Which of 14 crystals of three elements has a Debye temperature of 367.93 K, within 9.00 K? The candidates were calculated one at a time with PET-OMat-S in UPET 0.3.1 to answer this.

The following table gathers the volume per atom of the candidates, taken from earlier calculations.

| candidate | structure | volume per atom (Å³) |
|---|---|---|
| Be3BiN | Pmmm | 13.1 |
| HfMoN2 | P3m1 | 11.1 |
| Ga3AlAs4 | Pm-3m | 19.3 |
| AlIn5Sb6 | Cm | 35.4 |
| Mn2AlSb | P2_1 | 15.6 |
| NiMoSi2 | P2_1 | 13.2 |
| Hf3VSi8 | C222 | 15.4 |
| Al3Sb2As | Cc | 27.8 |
| NaLi3Cl4 | Pm-3m | 18.8 |
| FeCoNi6 | P4/mmm | 10.9 |
| CrCoSb4 | P2/m | 21.4 |
| Pd5Pt3W4 | C2 | 15.3 |
| AgRhRu2 | P3m1 | 14.8 |
| Cr4GeS8 | F-43m | 16.3 |

For crystals of three elements, previous results indicate that the Debye temperature is mostly lower when the volume per atom is larger, and the search made use of this.

For AlIn5Sb6, the first candidate, the calculated Debye temperature is 187.13 K. The value is too low, which points to a crystal with a smaller volume per atom, and CrCoSb4, whose volume per atom is 21.4 Å³, yields 287.01 K. To raise the value, the search moves to a smaller volume per atom and takes Mn2AlSb (15.6 Å³), which gives 330.09 K. Being too low, the result leads to Be3BiN, a candidate with a smaller volume per atom of 13.1 Å³. Its calculation gives 364.55 K. This is the crystal that was sought, and the search ends here.